Search over biaxial strain in the (0001) plane for a target mean nearest-neighbour distance of CoCu (P3m1)

Search over biaxial strain in the (0001) plane for CoCu (P3m1). Target mean nearest-neighbour distance: 2.506 Å within 0.002 Å. Each run is a MACE-MPA-0 calculation in MACE. Calculations can be done for -1.5, -0.75, 0, +0.75 and +1.5 % and for no other settings.

Run 1, at +0.75 %: 2.496 Å.

The value so far is too low. It is known that stretching a crystal usually moves its atoms apart. So the next setting is +1.5 %. It gives 2.507 Å. The target was 2.506 Å. This result is within the tolerance. No further runs are needed.